## Candidates among crystals that contain aluminium for a specified formation energy

The aim is to find, among 9 crystals that contain aluminium, a crystal with a formation energy of -1.3336 eV/atom, to within 0.0500 eV/atom. Each candidate is calculated in turn with MACE-MPA-0 in MACE.

For each candidate, the volume per atom is already known from earlier calculations:

```
candidate	volume per atom (Å³)
Al2Co3Ag3 (Fmmm)	14.3
AlInAg2Te4 (I-4)	33.3
Al2CuRu3 (P4/mmm)	13.4
AlGa2Bi3 (I-4m2)	32.7
Mn2AlGa (Pmmm)	13.5
NbAlSiGeO8 (I-4m2)	10.5
YAl3N4 (Pm)	12.4
MgAl5 (P2/m)	17.3
AlGa2SbAs2N2 (P3m1)	17.8
```

Among crystals that contain aluminium, a larger volume per atom has mostly gone with a higher formation energy in earlier results. This guides which candidate I try next. I start with Al2Co3Ag3, which gives 0.1006 eV/atom. Too high. I pick NbAlSiGeO8, with a smaller volume per atom of 10.5 Å³, and get -2.4508 eV/atom. A straight line through the last two results puts the target at a volume per atom of about 12.2 Å³. Of those left, YAl3N4 comes nearest (12.4 Å³), and it gives -1.3379 eV/atom. It matches the target of -1.3336 eV/atom, and I stop after three runs.